A search through films that contain sodium for a given electron affinity

We search 13 films that contain sodium for an electron affinity of 1.5 eV, within 0.1 eV. Each candidate needs its own calculation. These use r2SCAN in VASP. The structures used here come from an earlier relaxation with PBEsol. For each candidate, the band gap is already known from previous calculations. The table collects them.

| candidate | crystal structure | film | band gap (eV) |
|---|---|---|---|
| KNaCl2(110) | – | 9 Å, Na at the surface | 4.9 |
| NaBr(110) | rock salt | 12.5 Å | 4.5 |
| NaSnN(11-20) | P6_3mc | 10.0 Å | 0.9 |
| NaLiAl2O4(010) | C2/m | 7.1 Å | 3.8 |
| NaLi9O5(311) | – | 14 Å, Na at the surface | 1.8 |
| NaCuSe(100) | P4/nmm | 10.1 Å | 0.5 |
| Na3Sb(0001) | P6_3/mmc | 18.9 Å | 1.0 |
| Na2Mg2SbAs(110) | Pmma | 9.0 Å | 1.4 |
| NaCl(001) | – | 14 Å, Na at the surface | 5.9 |
| NaLiCl2(110) | P4/mmm | 5.4 Å | 6.3 |
| NaTaO3(001) | Pnma | 10.9 Å | 3.4 |
| Na5Br2Cl3(100) | C2/m | 9.1 Å | 5.2 |
| Na3P(0001) | P6_3/mmc | 8.8 Å | 0.9 |

The choice is guided by earlier results for films that contain sodium. In those, the band gap and the electron affinity mostly move in opposite directions. A larger band gap therefore points to a smaller electron affinity. The first candidate is Na3P(0001). Its electron affinity comes out as 1.8 eV. We are above the target. Next is Na2Mg2SbAs(110), with a larger band gap of 1.4 eV. Its result is 2.8 eV. Here the rule of thumb does not hold. The result for Na2Mg2SbAs(110) went the wrong way. The band gap is not the only thing that counts. We try further candidates. We are above the target. Next is Na5Br2Cl3(100), with a larger band gap of 5.2 eV. Its result is 1.5 eV. This is the crystal we were looking for. The search stops here.